Minimum direct gap of crystals that contain nitrogen: search for a set value

We seek, among 13 crystals that contain nitrogen, one whose minimum direct gap is 3.178 eV within 0.100 eV, calculating the minimum direct gap of one candidate at a time with PBE+D3 in SIESTA.

Values of volume per atom from earlier calculations are as follows.

| candidate | structure | volume per atom (Å³) |
|---|---|---|
| Mg2SiGeN4 | Pc | 11.5 |
| LiH2N | Pccn | 7.2 |
| GaN | wurtzite | 11.7 |
| LiH2N | P4_2/ncm | 6.9 |
| Ca3SbN | Pm-3m | 22.4 |
| ZnSiN2 | Pna2_1 | 10.4 |
| Ga3In2N5 | C2 | 13.3 |
| Si3N4 | Fd-3m | 8.4 |
| AlGaInN3 | Cm | 12.6 |
| LiZnN | half-Heusler | 9.6 |
| AlN | zinc blende | 10.6 |
| AlIn2N3 | I-4m2 | 14.0 |
| Al5P4N | Imm2 | 18.3 |

Trend for crystals that contain nitrogen from earlier results: larger volume per atom, mostly smaller minimum direct gap. The candidates are chosen accordingly. For Ga3In2N5, the first candidate, the minimum direct gap is 0.618 eV. Too low, so a crystal with a smaller volume per atom is next: LiH2N (P4_2/ncm), with volume per atom 6.9 Å³. It gives 3.563 eV. Linear estimate from the last two results: volume per atom about 7.7 Å³. Closest remaining candidate: LiH2N (Pccn), at 7.2 Å³. Result: 3.144 eV. The result matches the target 3.178 eV, so this is the crystal looked for. The search stops after three runs.